# Which of the crystals that contain gallium has the wanted band gap

Among 12 crystals that contain gallium, I searched for one with a band gap of 1.25 eV, to within 0.05 eV, calculating candidates one by one with PBEsol in GPAW. I used structures relaxed with r2SCAN as input for these calculations.

The mean atomic mass is already known for every candidate and is listed below.

```
candidate     structure  mean atomic mass (u)
GaMo3             Pm-3n                 89.39
Ga4In2Sb3As3       P3m1                 91.55
Al2Ga2SbAs2P       Fmm2                 62.00
GaIn2SbP2          Imm2                 80.51
Ga2BiAs           P-4m2                105.84
Al5GaAs6           Pmm2                 54.51
AlGaIn2P4            Cm                 56.28
AgGaS2            P-4m2                 60.43
AlGa2In2P5         Imm2                 55.09
Ga2GeTe2Se2       I-4m2                 89.32
Al2Ga2SbAs2P       Ama2                 62.00
GaAgTe2             R3m                108.20
```

In earlier results for crystals that contain gallium, the mean atomic mass and the band gap mostly move in opposite directions, with a higher mean atomic mass usually meaning a smaller band gap. This guides my choice.

I start with Ga2BiAs, which gives 0.00 eV.

That is too low, so I take a crystal with a lower mean atomic mass: AlGaIn2P4, with 56.28 u. It gives 1.16 eV.

To bring the value up I go to a lower mean atomic mass: Al5GaAs6 at 54.51 u gives 1.32 eV.

To bring the value down I go to a higher mean atomic mass: AlGa2In2P5 at 55.09 u gives 1.22 eV.

So this is the one, found after four runs.